The task is to find the biaxial strain in its plane for which the minimum direct gap of WSe2 (single layer) equals 1.84 eV, allowing 0.02 eV. Runs are done with PBEsol in VASP. The available settings are -1, 0, +1 and +2 %. No runs are possible between or beyond them.

Starting at 0 % gives 1.69 eV.
The value is too low, but a single run gives no direction. Tried +2 % next and got 1.44 eV.
Drawing a straight line through the last two points puts the target near -1.2 %. The closest setting on offer is -1 %. Result: 1.83 eV.
This is close enough to 1.84 eV, so the search ends here, after three runs.